Here's a search for the strain along [110] under uniaxial stress at which ZnS (zinc blende) has a volume per atom of 19.39 Å³ (tolerance 0.01 Å³). All runs are PBE+D3(BJ), done in GPAW 26.7.0. Only -1, -0.5, 0, +0.5 and +1 % are available as settings for the runs, so intermediate values can't be checked directly.

I started at 0 % and got 19.43 Å³. As the value is too high and stretching a crystal usually gives it more volume, the search shifts to -1 %. That run gave 19.35 Å³. Going by a straight line through the previous two points, the target should be near -0.50 %. At -0.5 %, the nearest setting on offer, the result is 19.39 Å³. Good enough, as it's inside the tolerance, and the search ends there.